**Which of the crystals that contain silicon has the desired effective electron mass?**

One at a time, 9 crystals that contain silicon are examined with WC in PySCF to find a crystal whose effective electron mass comes to 1.55 mₑ, within 0.05 mₑ. All structures entered the calculations already relaxed, the relaxation having been done with PBEsol. Previous calculations have established the band gap of all the candidates, which are summarised in the table below.

| candidate | structure | band gap (eV) |
|---|---|---|
| Si2GeO6 | C2 | 4.68 |
| Si3SnC4 | P-43m | 1.76 |
| SiSn3C4 | P-43m | 1.74 |
| SiC | P6_3mc | 2.00 |
| SiC | P3m1 | 1.78 |
| Zn3SiGe2C3S3 | P31m | 1.37 |
| SiO2 | P3_221 | 6.26 |
| Si4SnC5 | P3m1 | 0.83 |
| VCoSi | half-Heusler | 0.54 |

In crystals that contain silicon, as earlier calculations show, a larger band gap mostly coincides with a larger effective electron mass. The search takes this tendency as its guide.

For Si3SnC4, the first crystal examined, the result is 0.49 mₑ. Since the value is too low, the next candidate should have a larger band gap. SiO2, with 6.26 eV, gives 1.53 mₑ. This crystal fulfils the requirement, and no further candidates need to be examined.